Among 12 crystals that contain oxygen, one with a volume per atom of 15.69 Å³ is sought. The tolerance is 0.20 Å³. Candidates are calculated one after the other with PBE in GPAW. The mean atomic mass needs no calculation here. The known values are listed below.

<table>
<tr><th>candidate</th><th>structure</th><th>mean atomic mass (u)</th></tr>
<tr><td>NbVO4</td><td>P2_1/c</td><td>34.64</td></tr>
<tr><td>BaCrO2</td><td>P4/mmm</td><td>55.33</td></tr>
<tr><td>Cd4B3SbO10</td><td>Cm</td><td>42.43</td></tr>
<tr><td>CaSc2SnO6</td><td>R-3</td><td>34.47</td></tr>
<tr><td>YCr2BiO6</td><td>R3</td><td>49.79</td></tr>
<tr><td>HfTiO4</td><td>P-4m2</td><td>48.39</td></tr>
<tr><td>Ti2O3</td><td>Pnma</td><td>28.75</td></tr>
<tr><td>SrAl2SnO6</td><td>R3</td><td>35.63</td></tr>
<tr><td>ZrSiO4</td><td>I4_1/amd</td><td>30.55</td></tr>
<tr><td>Ge2O3</td><td>P2_1/c</td><td>38.65</td></tr>
<tr><td>Zr2TiO6</td><td>P-3m1</td><td>36.26</td></tr>
<tr><td>LaLuO3</td><td>P6_3/mmc</td><td>72.38</td></tr>
</table>

Earlier results for crystals that contain oxygen show a trend. Those with a higher mean atomic mass mostly have a larger volume per atom. This guides the choice. The rule applies only to crystals that contain oxygen.

1. First candidate: LaLuO3. The calculation gives 16.45 Å³.
2. Too high. The next pick is BaCrO2, whose mean atomic mass is lower, at 55.33 u. The result is 15.64 Å³.

This is the crystal sought. The search is complete.